Which of the crystals that contain sodium has the band gap we are after?

This example shows how to search 12 crystals that contain sodium for a band gap of 2.49 eV, to within 0.10 eV, by calculating the band gap of one candidate at a time with PBE+rVV10L in VASP. These calculations start from crystal structures that had been relaxed with another method, namely PBE. Before we start, here is the mean atomic mass of each candidate, which is known in advance.

```
candidate,mean atomic mass (u)
Na4Bi3SbSe8 (R-3m),92.03
Na2NbSbO6 (R-3),35.66
NaSn2As2 (C2/m),82.05
Rb3Na2Br5 (I4/mmm),70.19
NaW7 (P-4m2),163.73
NaLuSeS (I4_1md),77.25
NaLiNbSbO6 (R3),34.06
NaCl (rock salt),29.22
NaLiSn4As4 (P2/m),80.45
NaGaInCuO4 (P3m1),41.88
Na3W5 (R32),123.52
NaBiSe2 (Fd-3m),97.48
```

We can use earlier results for crystals that contain sodium here: those with a higher mean atomic mass mostly have a smaller band gap, so this guides the choice.

The search starts with NaGaInCuO4, for which we obtain 0.00 eV. Since the value is too low, we look for a lower mean atomic mass. NaCl has 29.22 u, and its result is 4.92 eV. A straight line through the last two results puts the target at a mean atomic mass of about 35.47 u. Of the crystals left, Na2NbSbO6 comes nearest, with 35.66 u, and it gives 2.44 eV. That falls within the tolerance, so the search among the crystals is complete.